The task is to tune the biaxial strain in the (110) plane for Li6MgCl8 (Fm-3m) until its volume per atom is 16.109 Å³, give or take 0.020 Å³. Each run is an LDA calculation in GPAW 26.7.0. Runs are possible only at -2.25, -1.5, -0.75 and 0 %.

Starting at 0 % gives 16.610 Å³.

The value so far is too high. Since stretching a crystal usually gives it more volume, the next setting is -0.75 %. It gives 16.439 Å³.

Draw a straight line through the last two points. It hits the target near -2.20 %. The next run is at -2.25 % and gives 16.111 Å³.

That is close enough to 16.109 Å³. We stop here.